# Choosing the biaxial strain in the (110) plane at which BaCu2O2 (I4_1/amd) attains a required minimum direct gap

At which biaxial strain in the (110) plane does the minimum direct gap of BaCu2O2 (I4_1/amd) reach 0.994 eV, to within 0.020 eV? Calculations with PBEsol in VASP 6.6.1 are used to find out. The choice of settings is limited to -3, -1.5, 0, +1.5 and +3 %, and no further values can be calculated.

Starting at 0 %, we obtain 1.300 eV.

That is too high, and one run does not show which way to go, so a second run is made at -3 %. It gives 1.002 eV. Since this is close enough to 0.994 eV, the search ends at this point.